Search over strain along [111] under uniaxial stress for a target minimum direct gap in BaTiO3 (cubic perovskite)

The question was at which strain along [111] under uniaxial stress the minimum direct gap of BaTiO3 (cubic perovskite) reaches 2.91 eV, within 0.02 eV. We answered it with G0W0@PBE calculations in VASP 6.6.1. All calculations started from structures that had been relaxed with PBEsol. The possible settings were -3.6, -2.4, -1.2 and 0 %, and runs were restricted to these.

Starting at -1.2 %, we obtained 3.12 eV. Too high. With only one point the direction was unclear, so we ran a second calculation at 0 %, which gave 3.22 eV. Drawing a straight line through the last two results put the target near -3.7 %. The closest setting we could use was -3.6 %. It gave 2.92 eV. With that, the target was met and the search was closed.